Goal: a maximum zone-centre phonon frequency without LO shift of 770.0 cm⁻¹ ± 2.0 cm⁻¹ for BaZrAl2O6 (R32), by varying the pressure. Calculations: PET-OMAD-S, UPET 0.3.1. Runs can be made at 0, 2, 4 and 6 GPa only.

First, at 4 GPa, the result is 764.7 cm⁻¹. Too low, so a probe at 0 GPa follows and gives 744.4 cm⁻¹. Reversing direction, the run at 6 GPa gives 774.4 cm⁻¹. Between neighbouring settings 4 GPa and 6 GPa the result passes 770.0 cm⁻¹ without coming within the tolerance. Best: 6 GPa, 774.4 cm⁻¹. Interpolated estimate: about 5.1 GPa.

The runs are listed below in the order in which they were made.

| pressure (GPa) | max. phonon at Γ, no LO shift (cm⁻¹) |
|---|---|
| 4 | 764.7 |
| 0 | 744.4 |
| 6 | 774.4 |